## Worked example: tuning the ionisation energy of AlAs (zinc blende) through the thickness of a film with (110) faces

Problem: at which thickness of a film with (110) faces does the ionisation energy of AlAs (zinc blende) reach 5.308 eV, within 0.004 eV? We answer this with WC calculations in Quantum ESPRESSO. The crystal structures used here had previously been relaxed with r2SCAN. Calculations are available only at the following settings: 4, 8, 12 and 16.1 Å.

At 12 Å, the first result is 5.319 eV. This is too high. With one point we cannot tell which way to go, so a second run is made at 4 Å. It gives 5.685 eV.

That step went the wrong way, so the next run is at 16.1 Å, on the other side. It gives 5.310 eV. Here the result meets the target within the tolerance, and the search is complete after three runs.

Gathered in one place, the runs of this exercise are listed below in the sequence in which they were made.

```
thickness (Å),ionisation energy (eV)
12,5.319
4,5.685
16.1,5.310
```